At which shear strain between [001] and [110] does the band gap of Cu3N (ReO3 type) come to 0.242 eV, give or take 0.006 eV? We answer this with mBJ runs in VASP 6.6.1. All geometries had been relaxed with r2SCAN before this step. The available settings are limited to 0, +1.8, +3.6 and +5.4 %, and the answer must be sought among these.

We started at 0 % and got 0.286 eV. Since the first run already used an extreme setting and its value was too high, the search can only move one way. +3.6 % is next and gives 0.203 eV.

From a straight line through the two latest results, the target should be near +1.9 %. At +1.8 %, the closest option, the result is 0.244 eV. That matches 0.242 eV within the tolerance. Search finished.